Which crystal should we pick? The candidates are 11 crystals that contain antimony. The goal is a minimum optical phonon frequency of 20 cm⁻¹, within 1 cm⁻¹. We compute the minimum optical phonon frequency of each candidate separately, with PET-OMat-S in UPET. We already know the bulk modulus of every candidate from earlier calculations. Here they are.

| candidate | structure | bulk modulus (GPa) |
|---|---|---|
| InBSbN | R3m | 82.94 |
| NaCdSb | P4/nmm | 24.77 |
| Ga2In3Sb3As2 | Imm2 | 43.48 |
| AlIn4Sb2P3 | R3m | 48.66 |
| AlGaIn3Sb5 | R3m | 38.95 |
| NiOs3Sb3As5 | Pm | 130.05 |
| Al3Ga2SbAs4 | I-4m2 | 59.72 |
| AlGa6Sb4As3 | R3m | 49.58 |
| Ge3Sb4 | P6_3/m | 25.62 |
| Al4Ga4Sb5As3 | P3m1 | 50.07 |
| GaInSb2 | C222 | 47.54 |

We can use a trend seen in crystals that contain antimony. Those with a higher bulk modulus mostly have a higher minimum optical phonon frequency.

Candidate one is NiOs3Sb3As5, with a result of 54 cm⁻¹. Too high, so the next pick has a lower bulk modulus. That is InBSbN, at 82.94 GPa, and it comes out at 80 cm⁻¹. This is a setback. InBSbN took us away from the target, against the rule of thumb. The bulk modulus alone does not decide the result. We go on. Since the value exceeds the target, the next candidate should have a lower bulk modulus. This is Ge3Sb4, at 25.62 GPa, which yields 21 cm⁻¹. We have found the crystal we were looking for. The search is over.